Which of 13 crystals of four elements has a refractive index of 3.1, within 0.1? The refractive index is calculated with PBE in VASP, one candidate at a time. The following table lists the band gap of the candidates. All values come from earlier calculations.

\begin{tabular}{lr}
\hline
candidate & band gap (eV) \\
\hline
Sc2TiSiO7 (Cm) & 4.0 \\
CsRbCd2F6 (Fm-3m) & 3.2 \\
LuYGaN3 (Imm2) & 1.2 \\
Al3Ga2InP6 (Cm) & 1.5 \\
Li2TaPO6 (R-3) & 3.5 \\
HfAl2GeO6 (P4/mmm) & 2.0 \\
Ba2NbAlO6 (Fm-3m) & 3.0 \\
RbScZnN2 (P-4m2) & 0.8 \\
KScPBr (R3m) & 2.1 \\
LaLuGa2O6 (P4/mmm) & 3.2 \\
LaGa2BiO6 (R3) & 3.0 \\
Y2TaNbO8 (C2) & 3.7 \\
Li2TaSbO6 (P4/m) & 1.6 \\
\hline
\end{tabular}

Among crystals of four elements, earlier results link a larger band gap to a lower refractive index in most cases. This guides the search.

We start with LaGa2BiO6. The calculated refractive index is 2.4. The result is too low. We turn to a smaller band gap and choose LuYGaN3 (1.2 eV). It yields 3.1. This is the crystal that was sought.